Among 10 crystals with the rock-salt structure, the one with an elastic constant C11 of 169.97 GPa, within 10.00 GPa, is sought. The elastic constant C11 is calculated with CHGNet 0.3.0 in the chgnet package for one candidate at a time.

The following table lists the volume per atom of every candidate, as known from earlier calculations.

```
candidate	volume per atom (Å³)
LaN	18.6
HfC	12.6
YP	22.9
MoC	10.5
GeSe	22.7
LaS	25.4
YBi	32.0
PbS	27.2
AlN	8.4
HgS	21.7
```

Candidates are selected using a trend found in earlier results for crystals with the rock-salt structure: those with a larger volume per atom mostly have a lower elastic constant C11. The calculation of AlN is carried out first and gives 310.01 GPa. The last result exceeds the target. A candidate with a larger volume per atom is therefore calculated: LaN (18.6 Å³), which yields 173.63 GPa. The search ends here, since this crystal reaches the target of 169.97 GPa within the tolerance after two runs.